# Setting the pressure to reach a target density in GaSb (zinc blende)

This section finds the pressure that gives GaSb (zinc blende) a density of 6.03 g/cm³, within 0.02 g/cm³. All runs used LDA as implemented in ABINIT. Only 0, 1, 2, 3 and 4 GPa are available as settings for the runs.

We started at 0 GPa. This gives 5.76 g/cm³. The current result is too low. Because pressure raises the density, the search moved to 1 GPa, which gave 5.85 g/cm³. From a straight line through the last two results, the target lies at about 3.0 GPa. At 3 GPa, the closest setting, the value is 6.04 g/cm³. This lies within the tolerance, which ends the search after three runs.